The task is to find the strain along [110] under uniaxial stress that gives SiO2 (rutile) a band gap of 6.630 eV. The result may differ from the target by 0.020 eV. Each run uses r2SCAN+rVV10 in VASP 6.6.1. We can run calculations at the following settings only: -2, -1, 0, +1 and +2 %.

The first setting tried is 0 %. The calculation gives 6.539 eV.

This is too low. With one run, the right direction is unknown. The second run uses +2 %. Its result is 6.335 eV.

By a linear estimate, the target lies at about −0.9 %. We take the nearest available setting, −1 %. The result is 6.631 eV.

The result lies within the tolerance. The search took three runs in total.